The task is to find which of 16 crystals of space group R32 has a density of 3.79 g/cm³, within 0.20 g/cm³. The density is calculated for one candidate at a time, with PBEsol in Quantum ESPRESSO.

The mean atomic mass of every candidate is already known. It is listed below.

| candidate | mean atomic mass (u) |
|---|---|
| TaV2N3 | 54.14 |
| CaHfAl2O6 | 36.85 |
| SrTiGa2O6 | 37.09 |
| MgSiO3 | 20.08 |
| AlInO3 | 37.96 |
| YSc3B4O12 | 22.95 |
| BaHfAl2O6 | 46.58 |
| LaAlFe2O6 | 37.36 |
| Ta2CuAgO6 | 62.93 |
| BaTi3O6 | 37.69 |
| CaTiAl2O6 | 23.79 |
| GaInTe3 | 113.47 |
| KP2HO6 | 19.80 |
| ZnCdC2O6 | 29.78 |
| SrTiIn2O6 | 46.11 |
| SrTiAl2O6 | 28.54 |

Earlier results cover crystals of space group R32. In them, a higher density usually accompanies a higher mean atomic mass. That trend guides which candidate comes next.

The opening candidate is SrTiGa2O6, with a result of 5.66 g/cm³. Too high. The next pick is MgSiO3, whose mean atomic mass is lower, at 20.08 u. The result is 3.84 g/cm³. It matches the target of 3.79 g/cm³. The search stops after two runs.